This search asks which pressure gives Ni4GeSn (P-6m2) a lattice parameter c of 5.057 Å, within 0.004 Å. The calculations are done with r2SCAN in VASP 6.6.1. Runs can be done at 0, 2.5, 5 and 7.5 GPa, but not at any setting in between or beyond.

The first run, at 0 GPa, gives 5.134 Å. The value we have is too high, and we know that pressure usually shortens the lattice parameters. That points us to 2.5 GPa. This run gives 5.106 Å. From a straight line through the two latest results, the target should be reached at about 6.9 GPa. Running at 7.5 GPa, the nearest option, gives 5.056 Å. That meets the target of 5.057 Å. The search is complete after three runs.

All runs from this study are collected in the following table, from first to last.

```json
[
  {"pressure (GPa)": 0, "c (Å)": 5.134},
  {"pressure (GPa)": 2.5, "c (Å)": 5.106},
  {"pressure (GPa)": 7.5, "c (Å)": 5.056}
]
```